This search looks for a crystal with a maximum zone-centre phonon frequency without LO shift of 206.65 cm⁻¹, within 8.00 cm⁻¹, among 11 crystals of space group I-4m2 that contain selenium. The maximum zone-centre phonon frequency without LO shift is calculated with PBEsol in the unnamed plane-wave code, one candidate at a time. The following table lists the bulk modulus of each candidate. These values come from earlier calculations.

| candidate | bulk modulus (GPa) |
|---|---|
| In2AgBiSe2 | 45.79 |
| Al2CuPSe2 | 78.04 |
| Zn3Te2Se | 54.46 |
| In2CuPSe2 | 64.14 |
| In2CuSbSe2 | 53.81 |
| In2CuAsSe2 | 60.10 |
| Al2CuAsSe2 | 72.90 |
| In2CuBiSe2 | 50.15 |
| Mg2Zn3SeS4 | 66.74 |
| Mg2Zn2HgSe5 | 54.53 |
| Mg2Zn2CdSe5 | 54.60 |

In earlier results for crystals of space group I-4m2 that contain selenium, the bulk modulus and the maximum zone-centre phonon frequency without LO shift mostly rise together. Candidates with a higher bulk modulus are therefore expected to have a higher maximum zone-centre phonon frequency without LO shift. This guides the choice.

1. The search begins with In2CuAsSe2, which gives a maximum zone-centre phonon frequency without LO shift of 218.51 cm⁻¹.
2. This result is too high. The next candidate therefore has a lower bulk modulus. It is Mg2Zn2CdSe5, with a bulk modulus of 54.60 GPa. Its result is 329.69 cm⁻¹.
3. For Mg2Zn2CdSe5, the value went the wrong way. The bulk modulus alone does not determine the result. The search goes on. Since the value is too high, the next crystal needs a lower bulk modulus. In2CuBiSe2 has a bulk modulus of 50.15 GPa. Its calculated value is 191.70 cm⁻¹.
4. The linear estimate through the last two points is a bulk modulus of about 50.63 GPa. No remaining candidate matches it exactly. In2CuSbSe2 is nearest, at 53.81 GPa, and gives 199.24 cm⁻¹.

The sought crystal has been found. No further candidates are checked.